## Candidates for a given electron affinity from films that contain fluorine

Among 11 films that contain fluorine, which one has an electron affinity of 1.004 eV? The tolerance is 0.100 eV. Candidates are calculated one after another with r2SCAN in VASP.

The band gap of each candidate is known from earlier calculations. The values are listed below.

| candidate | crystal structure | film | band gap (eV) |
|---|---|---|---|
| PbClF(11-20) | P6_3/mmc | 6.4 Å | 3.77 |
| AgHF2(11-20) | R-3m | 3.7 Å | 2.95 |
| SrBrF(100) | P4/nmm | 4.2 Å | 5.47 |
| SrAgSF(100) | P4/nmm | 6.1 Å | 0.95 |
| CsAsF6(11-20) | R-3 | 7.4 Å | 6.70 |
| NaBiF4(11-20) | R-3m | 6.0 Å | 4.19 |
| NaBF4(001) | Cmcm | 3.4 Å | 8.59 |
| CdF2(111) | fluorite | 6.2 Å | 3.98 |
| Cs2SiF6(110) | Fm-3m | 12.5 Å | 7.48 |
| KHF2(100) | I4/mcm | 14.0 Å | 7.82 |
| BaClF(100) | P4/nmm | 4.3 Å | 6.32 |

Among films that contain fluorine, a larger band gap mostly goes with a smaller electron affinity. The search uses this rule to choose the next candidate.

First, BaClF(100) is calculated. The result is 1.184 eV. The target is lower than this result. A candidate with a larger band gap is therefore chosen. CsAsF6(11-20), at 6.70 eV, gives 3.052 eV. Against the trend, CsAsF6(11-20) gives a result further from the target. The search goes on, with band gap as a guide but not a rule. To bring the value down, the search moves to a larger band gap and takes NaBF4(001) (8.59 eV), which gives 1.032 eV. The tolerance is met by this crystal. The search took three runs in total.